Calculations with LDA, performed in VASP 6.6.1, are used to determine the pressure at which the volume per atom of VCoSe4 (Cmmm) equals 17.055 Å³ to within 0.070 Å³. Within this study, a crystal can be evaluated at 0, 2.5, 5, 7.5 and 10 GPa only.

Starting at 0 GPa, one obtains 18.140 Å³. The result up to this point is too high. Given that pressure lowers the volume per atom, the setting 2.5 GPa is examined next. It gives 17.756 Å³. The last two results, joined by a straight line, point to about 7.1 GPa. Calculation at the nearest available setting, 7.5 GPa, returns 17.103 Å³. This value satisfies the tolerance, and the search therefore ends.

The runs described above are listed below in the order in which they were carried out.

| pressure (GPa) | volume per atom (Å³) |
|---|---|
| 0 | 18.140 |
| 2.5 | 17.756 |
| 7.5 | 17.103 |